# Screening crystals of three elements for a given density

The aim is to find, among 11 crystals of three elements, one with a density of 6.440 g/cm³, to within 0.100 g/cm³. Candidates are calculated one after another with rev-vdW-DF2, using VASP. The mean atomic mass of each candidate is already known and is listed below.

\begin{tabular}{lr}
\hline
candidate & mean atomic mass (u) \\
\hline
Mg3H4O5 (P-3m1) & 13 \\
CoSbS3 (C2/m) & 55 \\
B7SbN8 (Amm2) & 19 \\
Sn4Se7S (R3m) & 88 \\
IrTe6Br3 (R-3c) & 120 \\
CoNiSi4 (R-3m) & 38 \\
Ge3Bi2Te6 (R3m) & 127 \\
TiPtS4 (P2/m) & 62 \\
NbSnSe4 (C2/m) & 88 \\
SnPb3S4 (Pmm2) & 109 \\
P8Se11S (P1) & 57 \\
\hline
\end{tabular}

Earlier results for crystals of three elements show that those with a higher mean atomic mass mostly have a higher density. This guides the choice of the next candidate.

For Sn4Se7S, the first candidate, the result is 5.525 g/cm³. The value falls short, so the next choice is IrTe6Br3, with a higher mean atomic mass of 120 u. It comes out at 6.402 g/cm³. Since this lies within the tolerance, the search ends with this crystal.